Search among crystals of four elements for a prescribed bulk modulus

MACE-MPA-0+D3(BJ) calculations in MACE are used to identify, among 10 crystals of four elements, a crystal whose bulk modulus equals 26.69 GPa within 5.00 GPa. One candidate is calculated at a time.

Below, the candidates are given with the mean nearest-neighbour distance known from earlier calculations.

| candidate | structure | mean nearest-neighbour distance (Å) |
|---|---|---|
| CsCdP3O6 | R3 | 1.766 |
| KScHf2O6 | Amm2 | 2.093 |
| Bi4Se3SCl4 | Pm | 2.816 |
| KLaAu4O8 | I-4 | 2.108 |
| Ba2SrTi3O9 | Cm | 2.060 |
| ZrZnAl2N4 | Pm | 1.925 |
| Zr3Hf3Ge2O16 | C2 | 1.950 |
| Ga8Te2Se5S | Pm | 2.459 |
| AlGa5Sb4As2 | C2 | 2.529 |
| Hf3Ge3N4O6 | Amm2 | 1.954 |

For crystals of four elements, it is known from earlier results that the bulk modulus is mostly lower where the mean nearest-neighbour distance is larger. This relation is applied when candidates are chosen.

The search begins with ZrZnAl2N4, for which a bulk modulus of 169.88 GPa is calculated. The result lies above the target, and the next candidate is therefore AlGa5Sb4As2, whose mean nearest-neighbour distance is larger at 2.529 Å. A value of 57.46 GPa is obtained. A linear estimate from the last two results puts the target near a mean nearest-neighbour distance of 2.694 Å. The nearest remaining candidate, Bi4Se3SCl4, with 2.816 Å, yields 26.36 GPa. This result is within the tolerance, so this crystal was identified as the one sought.